Finding the biaxial strain in the (001) plane that gave GaCuSe2 (I-42d) a set mean nearest-neighbour distance

Aim of this series: the biaxial strain in the (001) plane giving GaCuSe2 (I-42d) a mean nearest-neighbour distance of 2.414 Å within 0.001 Å, found from runs with PBEsol in GPAW. The runs were limited to -1.6, -0.8, 0, +0.8 and +1.6 %. No other settings were possible.

First run at 0 %: 2.402 Å. Result too low. Because stretching a crystal usually moves its atoms apart, the search moved to +0.8 %, which returned 2.408 Å.

Fitting a straight line to the last two runs gave about +1.60 %. The closest setting on hand, +1.6 %, was run next and gave 2.414 Å. The search ended here, since the result was inside the tolerance. Total: three runs.